### Search among crystals of 5 elements for a set formation energy

The search covers 14 crystals of 5 elements, and ends when a candidate with a formation energy of -1.553 eV/atom, within 0.100 eV/atom, is found. Each r2SCAN calculation is done in VASP 6.6.1. The mean atomic mass of each candidate is already known and is listed below.

```
candidate       structure  mean atomic mass (u)
ZnAgAuGeTe4            P2                 119.2
CdAg2SnTe2Se2        Aem2                 107.5
Na2InH4O4F         P4/nmm                  20.7
ZrTa2Nb2MoN6          P-6                  68.2
CsRbAl2As2O7         Imm2                  41.1
Mg2Hg2Ge3PbAs8         C2                  92.1
LaScTiSnO6          F-43m                  44.6
BaAg2GeSeS3            Cm                  75.1
Si2GeSnPbC3            Pm                  61.3
RbKInCuCl6           R-3m                  51.6
MgAl2In2CdS8         Imm2                  48.3
BaSrZrTiO6          F-43m                  46.0
Y4HfTi2SnO14         C2/m                  44.2
LiZrTiBiO6             Cm                  45.1
```

Earlier results for crystals of 5 elements show that those with a higher mean atomic mass mostly have a higher formation energy, which guides the choice of candidate.

Starting with LiZrTiBiO6, the result is -2.678 eV/atom. As the result is too low, the search moves to a higher mean atomic mass, choosing ZrTa2Nb2MoN6 (68.2 u). This gives -1.316 eV/atom. A straight line through the last two results puts the target at a mean atomic mass of about 64.2 u. Of the candidates left, Si2GeSnPbC3 comes nearest (61.3 u), and it gives 0.566 eV/atom. Against expectation, the value for Si2GeSnPbC3 is further from the target, so the mean atomic mass is only part of the picture. As the result is too high, the search moves to a lower mean atomic mass, choosing BaSrZrTiO6 (46.0 u). This gives -3.546 eV/atom. The last two results, joined by a straight line, reach the target at a mean atomic mass of approximately 53.4 u. The next candidate is therefore RbKInCuCl6 (51.6 u), giving -1.577 eV/atom. This is the crystal that matches -1.553 eV/atom, so the search finishes here.